Finding the pressure at which Y2AlBN4 (Cm) reaches a wanted band gap

We look for the pressure at which Y2AlBN4 (Cm) has a band gap of 3.633 eV (to within 0.006 eV), using GLLB-SC in GPAW 26.7.0. The geometries used here come from earlier relaxations with r2SCAN. Runs can be performed at 0, 2.5, 5, 7.5 and 10 GPa, but not at any intermediate setting.

We start at 0 GPa, which gives 3.575 eV.

Starting from an extreme setting, the first result came out too low. This leaves the settings on one side only, and the next run, with 2.5 GPa, yields 3.605 eV.

Drawing a straight line through the latest two points puts the target near 4.8 GPa. At 5 GPa, the closest setting, the result is 3.635 eV.

The result falls within the tolerance, and no further runs are needed.